The aim is to find the pressure at which the lattice parameter a of Ni3Pd3Si2Ge (P-6) reaches 6.099 Å, within 0.008 Å. Calculations with SevenNet-l3i5 in SevenNet answer this. Calculations could be carried out at 0, 4, 8, 12 and 16 GPa and at no other settings.

We begin at 0 GPa. The result is 6.156 Å. The result so far is too high. It is known that pressure usually shortens the lattice parameters. The next run therefore uses 4 GPa. It gives 6.113 Å. The direction was right, but the step was too small. A run at 12 GPa goes further and yields 6.040 Å. The target lies between the results at 4 GPa and 12 GPa. The next run is at 8 GPa, between them. It gives 6.075 Å. The search ends without a match. The target of 6.099 Å lies between the results for 4 GPa and 8 GPa. Neither result is within the tolerance. The best available setting is 4 GPa, which gives 6.113 Å. Linear interpolation places the target near 5.5 GPa.